The search covers 10 crystals of space group R-3, looking for a maximum zone-centre phonon frequency without LO shift of 268.12 cm⁻¹ give or take 20.00 cm⁻¹. Each candidate is calculated in turn, with MACE-MPA-0+D3(BJ) in MACE 0.3.16. Earlier calculations give the volume per atom of each candidate, as listed below.

```json
[
  {"candidate": "Ba6Na2BiAsO12", "volume per atom (Å³)": 16.706},
  {"candidate": "Li2NbVO6", "volume per atom (Å³)": 10.111},
  {"candidate": "GeBiTe3", "volume per atom (Å³)": 32.179},
  {"candidate": "Li2TaAsO6", "volume per atom (Å³)": 9.779},
  {"candidate": "Li2TaSbO6", "volume per atom (Å³)": 10.644},
  {"candidate": "Ce2AlGaO6", "volume per atom (Å³)": 11.157},
  {"candidate": "Li2TaPO6", "volume per atom (Å³)": 9.008},
  {"candidate": "InGeTe3", "volume per atom (Å³)": 30.432},
  {"candidate": "TaNbAg2O6", "volume per atom (Å³)": 12.310},
  {"candidate": "Ba2ScBiO6", "volume per atom (Å³)": 14.969}
]
```

For crystals of space group R-3, earlier results link a larger volume per atom with a lower maximum zone-centre phonon frequency without LO shift in most cases. That trend steers the choice of candidate. First candidate: Ba2ScBiO6. It gives 702.17 cm⁻¹. That is too high, so next comes a crystal with a larger volume per atom: InGeTe3, at 30.432 Å³. It gives 285.00 cm⁻¹. That settles it: InGeTe3, with 285.00 cm⁻¹, meets the target.